## Picking one of the crystals that contain sulfur by its effective hole mass

I was looking for one among 9 crystals that contain sulfur with an effective hole mass of 0.56 mₑ, to within 0.03 mₑ. Each candidate was calculated in turn in GPAW 26.7.0 using PBEsol+D3. The geometries came from an earlier relaxation with r2SCAN.

The band gap of each candidate was already known from earlier calculations:

| candidate | structure | band gap (eV) |
|---|---|---|
| Zn3BeS4 | P3m1 | 2.49 |
| Zn2PHS5 | P-1 | 2.18 |
| Be2InCuS4 | I-42m | 1.52 |
| ZnCdSeS | P3m1 | 0.67 |
| Zn5Cd3S8 | P3m1 | 1.12 |
| Cd3Se2S | Cmc2_1 | 0.58 |
| Zn2CdHgS4 | P3m1 | 0.58 |
| Cd6TeSe4S | Cm | 0.32 |
| AlAgSeS | I2_12_12_1 | 1.43 |

Earlier results for crystals that contain sulfur showed that those with a larger band gap mostly had a larger effective hole mass, so I used that to guide the choice.

1. The first candidate was AlAgSeS, and its effective hole mass came out as 0.98 mₑ.
2. The result was above the target, so the next candidate needed a smaller band gap. I chose Zn2CdHgS4 (0.58 eV), which gave 0.40 mₑ.
3. From a linear estimate based on the last two results, the target corresponded to a band gap of roughly 0.81 eV. The closest remaining candidate was ZnCdSeS, at 0.67 eV, which gave 0.29 mₑ.
4. The step to ZnCdSeS led away from the target, against expectation, so the band gap did not tell the whole story. The search continued. Since the value was too low, I went for Zn5Cd3S8, with a larger band gap of 1.12 eV. It came out at 0.54 mₑ.

That was within the tolerance of the target, so this crystal was the one I was looking for.